The task is to find the biaxial strain in the (001) plane at which ZnSe (zinc blende) has a volume per atom of 22.242 Å³, within 0.020 Å³, using rSCAN in GPAW 26.7.0. Calculations are available only at the following settings: -2.4, -1.6, -0.8 and 0 %.

A first run is made at 0 %. It gives 22.557 Å³. Because stretching a crystal usually gives it more volume and the value so far is too high, -1.6 % is the setting to try next. It gives 22.246 Å³. The value falls inside the tolerance around the target, 22.242 Å³, and the search ends.